At which biaxial strain in the (0001) plane does the density of InSe (P6_3/mmc) come to 5.193 g/cm³, to within 0.008 g/cm³? We answer this question with PBE+D3 calculations in SIESTA 5.4.2. Calculations are available only at the following settings: -0.8, 0, +0.8 and +1.6 %.

The first run, at +0.8 %, gives 5.240 g/cm³.
We know from physics that stretching a crystal usually lowers its density. With the present value too high, the appropriate next setting is +1.6 %, and the calculation there gives 5.194 g/cm³.
The result is within the tolerance, so the target of 5.193 g/cm³ is met and no further runs are needed.